## Selecting from crystals of the CsCl type by density

Among 10 crystals of the CsCl type, we look for a density of 15.45 g/cm³, allowing 0.40 g/cm³. Candidates are calculated one after another with r2SCAN in VASP 6.6.1. The table below gives the known mean atomic mass of every candidate.

```json
[
  {"candidate": "PbTe", "mean atomic mass (u)": 167.40},
  {"candidate": "CsCl", "mean atomic mass (u)": 84.18},
  {"candidate": "NiAu", "mean atomic mass (u)": 127.83},
  {"candidate": "AgPb", "mean atomic mass (u)": 157.53},
  {"candidate": "LiGd", "mean atomic mass (u)": 82.09},
  {"candidate": "InCl", "mean atomic mass (u)": 75.13},
  {"candidate": "GdZn", "mean atomic mass (u)": 111.31},
  {"candidate": "CuPt", "mean atomic mass (u)": 129.31},
  {"candidate": "GdMg", "mean atomic mass (u)": 90.78},
  {"candidate": "InBr", "mean atomic mass (u)": 97.36}
]
```

Earlier results for crystals of the CsCl type show that those with a higher mean atomic mass mostly have a higher density, which guides our choice among them.

Our first calculation, for CuPt, yields 16.00 g/cm³. The value is above the target. The next candidate should have a lower mean atomic mass. NiAu has 127.83 u, and it gives 15.25 g/cm³. With this result the crystal meets the target of 15.45 g/cm³, and we stop after two runs.